I searched 9 crystals with the Heusler structure for an elastic constant C44 of 18.7 GPa, allowing 4.0 GPa. The calculations were made with MACE-MPA-0 in MACE, one candidate after another. As a starting point, here are the mean nearest-neighbour distances of the candidates from earlier calculations.

| candidate | mean nearest-neighbour distance (Å) |
|---|---|
| TiZn2Pt | 2.674 |
| Ni2CuSn | 2.587 |
| ZnNi2Ge | 2.523 |
| FePd2Pt | 2.702 |
| CrBe2Co | 2.307 |
| Li2LuMg | 3.069 |
| Ni2AgSn | 2.675 |
| NaGa2Cd | 3.041 |
| Ni2AuSn | 2.677 |

Earlier results for crystals with the Heusler structure show that those with a larger mean nearest-neighbour distance mostly have a lower elastic constant C44. I used this to guide the choice of candidates. For CrBe2Co, the first candidate, the result was 137.0 GPa. The result being too high, the next candidate was NaGa2Cd, which has a larger mean nearest-neighbour distance (3.041 Å). It gave 16.2 GPa. This crystal is therefore the one sought, found after two runs.